# Search over strain along [001] under uniaxial stress for a chosen density of Hf2GeN4 (I-42d)

This search looks for the strain along [001] under uniaxial stress that brings the density of Hf2GeN4 (I-42d) to 9.01 g/cm³, to within 0.01 g/cm³, using HSE06 calculations in the unnamed code. Runs are available only at the following settings: -2.4, -1.2, 0, +1.2 and +2.4 %.

The search starts at 0 %, where the result is 9.07 g/cm³.

+1.2 % is chosen next because the value is too high and stretching a crystal usually lowers its density. The calculation returns 9.01 g/cm³. This is within the tolerance of the target, and the search ends after two runs.